Looking for the isotropic strain that gives BP (zinc blende) a volume per atom of 10.80 Å³ (within 0.05 Å³). Using r2SCAN in the unnamed plane-wave code. We can compute at -3, -2.5, -2, -1.5, -1, -0.5 and 0 % and at no other settings.

Run 1, at −2 %, gives 10.98 Å³. So far the value is too high. We know that a stretched lattice has more volume per atom. That points to −3 %, which gives 10.65 Å³. By a straight line through the last two points, the target lies at about −2.55 %. The run at −2.5 %, the closest setting available, gives 10.82 Å³. Close enough to 10.80 Å³. Search done after three runs.